I looked for the share of S replaced by Se that brings the lattice parameter b of AgCSN (Pnnm) to 11.5282 Å, within 0.0020 Å, using HSE06 in the unnamed code. We can only run at 0, 6.25, 12.5 and 25 %, which means the closest match among those is the best we can report.

Starting at 6.25 %, the result is 11.4933 Å.
The value is below the target, but a single run doesn't show the direction. A second run at 0 % gives 11.4822 Å.
A straight line through the last two runs hits the target at about 25.9 %. The nearest setting available is 25 %, which gives 11.5288 Å.
That's within the tolerance, so the search is done.